### Selecting from crystals of space group Cm by Debye temperature

I wanted to find which of 13 crystals of space group Cm has a Debye temperature of 453.17 K, within 20.00 K, calculating the Debye temperature for one candidate at a time with PET-OMAD-S in UPET.

The table below gives the volume per atom of each candidate, taken from earlier calculations.

| candidate | volume per atom (Å³) |
|---|---|
| YSc2AlGaIn3N8 | 11.521 |
| Si9Ge2Sn | 21.442 |
| MgZnSe2 | 24.233 |
| Pd8Ge4SnPb3 | 18.002 |
| ZnCd4Se4S | 26.115 |
| YScAlN3 | 11.250 |
| TaNbP2 | 15.513 |
| Ge2Pb2C | 23.090 |
| ZrSi2Ge2C | 17.724 |
| Ga2In4Sb3As3 | 29.308 |
| Ga4B3P7 | 15.938 |
| Mg2TeSe | 29.563 |
| Si3Ge5SnPb | 24.292 |

I guide the choice by a trend seen in earlier results for crystals of space group Cm: those with a larger volume per atom mostly have a lower Debye temperature.

1. I started with MgZnSe2 and obtained 240.96 K.
2. The result is below the target. Next came ZrSi2Ge2C, with a smaller volume per atom of 17.724 Å³, which gave 302.82 K.
3. To bring the value up, I picked YSc2AlGaIn3N8, with a smaller volume per atom (11.521 Å³), and got 574.67 K.
4. A straight line through the last two results puts the target at a volume per atom of about 14.293 Å³. Of the remaining candidates, TaNbP2 comes nearest (15.513 Å³), and it gave 444.23 K.

That matches the target of 453.17 K within the tolerance, so this is the crystal I was after.